Finding a crystal with a given band gap among crystals that contain sulfur

Goal: a band gap of 2.37 eV, within 0.08 eV. Candidates: 14 crystals that contain sulfur. Method: PBEsol+D3(BJ) in the unnamed code, one candidate per run.

The table below gives the mean nearest-neighbour distance for each candidate. The values come from earlier calculations.

| candidate | structure | mean nearest-neighbour distance (Å) |
|---|---|---|
| SO2 | Aea2 | 1.453 |
| AlCuS2 | P6_3/mmc | 2.174 |
| WMoS4 | P-6m2 | 2.384 |
| AlAgS2 | I-42d | 2.304 |
| WS2 | R3m | 2.389 |
| Hg4TeS3 | P-43m | 2.566 |
| Sb2Te2S | R3m | 2.868 |
| In2CS | P3m1 | 2.253 |
| W2SeS3 | C2/m | 2.408 |
| AlAuS2 | P6_3/mmc | 2.296 |
| Hg2TeS | P-4m2 | 2.606 |
| AlGaAg2S4 | I-4 | 2.307 |
| HgS | zinc blende | 2.520 |
| Hg4Te3S | P-43m | 2.641 |

Earlier results for crystals that contain sulfur help here. In these, the band gap is mostly smaller when the mean nearest-neighbour distance is larger.

1. Start with WS2. The result is 0.66 eV.
2. Too low. Next is SO2, whose mean nearest-neighbour distance is smaller (1.453 Å). The result is 2.42 eV.

The result for SO2 is 2.42 eV. This meets the target of 2.37 eV. The search took two runs.